CuAu2Sn3 (R-3c) and pressure: a step-by-step search for a wanted lattice parameter a

In this example we want to find the pressure at which the lattice parameter a of CuAu2Sn3 (R-3c) comes to 7.35 Å, within 0.01 Å. We answer this with calculations using r2SCAN in the unnamed code. Only 0, 1.5, 3 and 4.5 GPa are available as settings for the runs, and any answer must be chosen from among them.

The first run is made at 0 GPa and gives a value of 7.47 Å. Since the result so far is too high and since pressure usually shortens the lattice parameters, the sensible next step is 1.5 GPa. Running it gives 7.43 Å. If we draw a straight line through the two most recent results, it meets the target near 4.5 GPa. We therefore run at 4.5 GPa, the closest available setting, and get 7.35 Å. The result lies within the tolerance, which means the search is finished. Reaching 7.35 Å took three runs.